## Tuning the volume per atom of Co2Ir (P3m1) by strain along [1-100] under uniaxial stress

Using MACE-MPA-0 in MACE 0.3.16, we looked for the strain along [1-100] under uniaxial stress at which the volume per atom of Co2Ir (P3m1) comes to 12.34 Å³, allowing a deviation of 0.01 Å³. The available runs are restricted to -1, -0.5, 0, +0.5 and +1 %, and intermediate settings were not computed.

We started at 0 %, which gives 12.40 Å³.

Given that stretching a crystal usually gives it more volume, a value that is too high points toward -1 %, and the run there gave 12.34 Å³.

With this the target of 12.34 Å³ is met within the tolerance, and the search is complete.